### Finding a crystal with the wanted volume per atom among crystals that contain tantalum

Which of these 14 crystals that contain tantalum has a volume per atom of 19.527 Å³, within 0.400 Å³? I calculated the volume per atom with SCAN in VASP, one candidate at a time.

For each candidate the mean atomic mass is already known and given here.

| candidate | structure | mean atomic mass (u) |
|---|---|---|
| TaVC2 | P4/mmm | 64.0 |
| LaTaSn2O6 | Fm-3m | 65.3 |
| ScTa | P4/mmm | 113.0 |
| HfTaRu4Si4 | P4/mmm | 87.6 |
| TaC | P6_3mc | 96.5 |
| LiTaO3 | R3c | 47.2 |
| TaNbIr6 | Fm-3m | 178.4 |
| Ta2MoO8 | Cmm2 | 53.3 |
| Ta7Ag | Im-3m | 171.8 |
| Ta2AlC | R3m | 100.2 |
| TaNbCo6 | P-6m2 | 78.4 |
| TaN | P-62m | 97.5 |
| Ta3GeSn2 | P3m1 | 142.1 |
| TaNbC | P-3m1 | 95.3 |

For crystals that contain tantalum, earlier results point to a pattern: a higher mean atomic mass usually comes with a larger volume per atom. That is what I went by here. The first candidate is LaTaSn2O6, and its volume per atom comes out as 15.782 Å³. To bring the value up I chose ScTa, with a higher mean atomic mass (113.0 u). It gives 19.656 Å³. This crystal is the match, and the search is finished after two runs.